**A search over crystals of space group R-3m for a chosen maximum zone-centre phonon frequency without LO shift**

We search 17 crystals of space group R-3m for a maximum zone-centre phonon frequency without LO shift of 203.95 cm⁻¹, allowing a deviation of 20.00 cm⁻¹. The calculations, one candidate at a time, use PET-OMat-S in UPET 0.3.1. Before starting, we gather the bulk modulus of each candidate from earlier calculations in the following table.

```
candidate	bulk modulus (GPa)
AlFe6Si	166.1
IrRuSi4	173.6
Ti3Co4Ag	160.6
ZrTi4N5	262.6
Sc3N2	114.9
Cu4Pt	160.3
NiCu4	155.1
Cs2Rb2PCl	9.3
Cu4Ru	163.9
Zr2VMn4W	172.9
NiAgRu2	196.7
In2Co3Te2	71.0
Sn5Se4S	48.5
YSc2Al2N5	194.6
Li2ScVRh4	138.6
Sc6InN7	191.3
FeRu	128.1
```

Since earlier results for crystals of space group R-3m show that those with a higher bulk modulus mostly have a higher maximum zone-centre phonon frequency without LO shift, we let the bulk modulus guide our choice. The first candidate is Cu4Pt, and the calculation gives 246.36 cm⁻¹. Because the value is above the target, we look for a lower bulk modulus and take Li2ScVRh4 (138.6 GPa). Its result is 432.60 cm⁻¹. The rule of thumb fails for Li2ScVRh4, whose result lies further from the target than before. The bulk modulus alone does not settle the matter, and we carry on. Since we are above the target, the next candidate should have a lower bulk modulus. We choose Sn5Se4S, whose bulk modulus is 48.5 GPa, and get 198.68 cm⁻¹. The search among the crystals is complete, since this one meets the target of 203.95 cm⁻¹.